The biaxial strain in the (110) plane is sought at which the maximum zone-centre phonon frequency without LO shift of Na3BrCl2 (I4/mmm) reaches 183.50 cm⁻¹, within 0.90 cm⁻¹. This is answered by calculations with SevenNet-0 in SevenNet 0.13.0. No settings other than 0, +1, +2 and +3 % can be used for the runs.

A first run at 0 % gives 164.99 cm⁻¹.

Too low a value was returned by the first run. That run had been made at an extreme setting. For this reason the remaining candidates all lie on one side, and +2 % is taken next. The result is 176.74 cm⁻¹.

The target is placed at about +3.2 % by a straight line through the last two runs. The run at +3 %, the nearest setting, gives 182.88 cm⁻¹.

The tolerance is met, so no further runs are needed.